### A crystal with a set band gap among crystals of space group Cm

Looking among 10 crystals of space group Cm for a band gap of 0.69 eV within 0.10 eV. Band gap is calculated for one candidate at a time, with HSE06 in VASP. Structures were relaxed beforehand with r2SCAN.

Mean atomic mass is known for all candidates and listed here:

<table>
<tr><th>candidate</th><th>mean atomic mass (u)</th></tr>
<tr><td>Ga6As5P</td><td>68.7</td></tr>
<tr><td>Zr2HfGeO8</td><td>46.8</td></tr>
<tr><td>BeCu2SiSeS3</td><td>42.4</td></tr>
<tr><td>Cu2HgGeSeS3</td><td>71.9</td></tr>
<tr><td>AlGaIn2As3P</td><td>72.8</td></tr>
<tr><td>ScGaIn2O6</td><td>44.0</td></tr>
<tr><td>NbVO5</td><td>32.0</td></tr>
<tr><td>Ga3In2As5</td><td>81.3</td></tr>
<tr><td>GaIn4Sb3As2</td><td>104.4</td></tr>
<tr><td>In2AsP</td><td>83.9</td></tr>
</table>

In earlier results for crystals of space group Cm, the band gap is mostly smaller when the mean atomic mass is higher. This is used to pick candidates.

1. Start with ScGaIn2O6. Its band gap is 3.64 eV.
2. The result is too high, so In2AsP follows, its mean atomic mass higher at 83.9 u. Result 0.87 eV.
3. To bring the result down, GaIn4Sb3As2 was tried, having a higher mean atomic mass of 104.4 u. It gives 0.20 eV.

The search stops here. Judging by the results so far and the rule that guided the search, the wanted crystal has a mean atomic mass between 83.9 u and 104.4 u. None of the candidates not yet tried is in that range. The closest so far is In2AsP, with 0.87 eV.